# Search among crystals of space group C222 for a specified formation energy

Using VASP with PBEsol, the formation energy is calculated for candidates from 14 crystals of space group C222, one at a time, until one reaches -1.097 eV/atom within 0.100 eV/atom. For each candidate, the mean atomic mass is available in advance, as follows.

```
candidate	mean atomic mass (u)
Na4AuPd3Pb4	119.7
AlIn2As3	80.2
GaGe2Sb3Se8	86.6
TiNbSi3Ge	49.6
ZrHfNb2O8	48.6
Zr2HfGeS8	57.5
Al6AsP5	32.6
ZrHfGe2Se8	87.2
Ti8C3N	36.1
Ta3Si2Ge4	98.8
Al8Cu3Pt	50.1
Hf2TiRuO8	52.8
CdHgAs2P2	87.5
ZrGe2SnO8	40.3
```

For crystals of space group C222, previous results indicate that the formation energy is mostly higher where the mean atomic mass is higher, and the search makes use of this.

The first candidate is ZrHfGe2Se8, whose formation energy comes out at -0.528 eV/atom. With the value above the target, a candidate with a lower mean atomic mass is needed, and AlIn2As3 (80.2 u) gives -0.268 eV/atom. AlIn2As3 does not follow the expected trend: its result is further from the target. The mean atomic mass alone is therefore not a reliable guide, and the search carries on. With the value above the target, a candidate with a lower mean atomic mass is needed, and Zr2HfGeS8 (57.5 u) gives -1.091 eV/atom. This is the crystal that was sought, and the search ends here.